This section determines the biaxial strain in the (010) plane at which Si3Ge3N8 (Pm) attains a minimum direct gap of 3.36 eV, within 0.04 eV, using PBE+D3 calculations carried out in CP2K. For the structures themselves, a prior relaxation with PBEsol was used. Calculations are available at -2, -1, 0, +1 and +2 % and at no other settings.

A first calculation is made at 0 % and returns 3.60 eV. This is too high. Since a single run does not show in which direction to move, a second run is made at -2 %. It gives 3.84 eV. Drawing a straight line through the two latest points, one expects the target at roughly +2.0 %. At +2 %, the nearest setting available, the calculation gives 3.06 eV. At +1 %, between 0 % and +2 %, whose results enclose the target, the calculation gives 3.35 eV. Here the result agrees with the target of 3.36 eV to within the tolerance, and the search closes after four runs.